Finding the biaxial strain in the (001) plane that gives Si2GeSn (Pmm2) its desired density

The aim here is to find the biaxial strain in the (001) plane at which Si2GeSn (Pmm2) attains a density of 4.14 g/cm³, to within 0.01 g/cm³. The answer comes from calculations with PET-OMAD-S, run in UPET. Calculations are available only at the following settings: 0, +1.5, +3 and +4.5 %.

An initial run is made at 0 %, and it gives 4.30 g/cm³. It is well established that stretching a crystal usually lowers its density. As the current result was too high, the setting +3 % was the sensible next choice, and it returned 4.18 g/cm³. Drawing a straight line through the last two points places the target near +4.0 %. The run is made at +4.5 %, the nearest possible setting, and returns 4.14 g/cm³. The result falls within the tolerance, which concludes the search.